## Screening films that contain tin by ionisation energy

Among 12 films that contain tin, we looked for one with an ionisation energy of 4.079 eV, allowing 0.100 eV, and evaluated the candidates one by one with PBEsol in Quantum ESPRESSO 7.5.

The table below lists the mean nearest-neighbour distance of each candidate, as known from earlier calculations.

<table>
<tr><th>candidate</th><th>crystal structure</th><th>film</th><th>mean nearest-neighbour distance (Å)</th></tr>
<tr><td>Sn3Se2S(10-10)</td><td>P-3m1</td><td>7.2 Å</td><td>2.71</td></tr>
<tr><td>VSnO4(100)</td><td>Cmmm</td><td>6.5 Å</td><td>1.88</td></tr>
<tr><td>CdSnO3(11-20)</td><td>R-3</td><td>11.0 Å</td><td>2.07</td></tr>
<tr><td>SnTe(001)</td><td>rock salt</td><td>9.4 Å</td><td>3.04</td></tr>
<tr><td>Sr2TiSnO6(100)</td><td>I4/m</td><td>8.4 Å</td><td>2.04</td></tr>
<tr><td>SnS2(001)</td><td>Fd-3m</td><td>10.3 Å</td><td>2.52</td></tr>
<tr><td>SnSiO4(010)</td><td>P2_1/c</td><td>9.1 Å</td><td>1.79</td></tr>
<tr><td>SnPb2Te2Se(11-20)</td><td>P-3m1</td><td>8.9 Å</td><td>2.91</td></tr>
<tr><td>ZnSnSb2(110)</td><td>I-42d</td><td>4.4 Å</td><td>2.65</td></tr>
<tr><td>SiSnSO3(010)</td><td>–</td><td>9 Å, S at the surface</td><td>1.83</td></tr>
<tr><td>Sc2SnS2O3(001)</td><td>–</td><td>10 Å, S at the surface</td><td>2.15</td></tr>
<tr><td>CsRbSnF6(11-20)</td><td>P3m1</td><td>6.2 Å</td><td>2.16</td></tr>
</table>

Earlier results for films that contain tin show that those with a larger mean nearest-neighbour distance mostly have a lower ionisation energy, which guides the choice among these candidates.

For SiSnSO3(010), the first candidate, the ionisation energy is 5.514 eV.

The value is above the target, and the next candidate therefore has a larger mean nearest-neighbour distance. For SnS2(001), with 2.52 Å, the result is 5.986 eV.

The outcome for SnS2(001) runs against the rule of thumb, showing that the mean nearest-neighbour distance does not account for everything. The search continued. Since the result is too high, we chose SnTe(001), whose mean nearest-neighbour distance is larger at 3.04 Å, and obtained 4.127 eV.

With this the target of 4.079 eV is met within the tolerance, and this crystal is the answer.